### Finding the right pressure for a target lattice parameter c of Si (P6_3/mmc)

We want to find the pressure at which Si (P6_3/mmc) has a lattice parameter c of 6.1260 Å, to within 0.0070 Å. The calculations use Tersoff in LAMMPS. Keep in mind that the runs are limited to 0, 2, 4 and 8 GPa.

Starting at 0 GPa, we obtain 6.2687 Å. We are too high at the moment. Recall that pressure usually shortens the lattice parameters. Following that, we try 2 GPa next, which gives 6.2284 Å.

A straight line through the last two runs reaches the target at about 7.1 GPa. The nearest available setting is 8 GPa, and it gives 6.1252 Å. This lands close enough to 6.1260 Å, and we stop.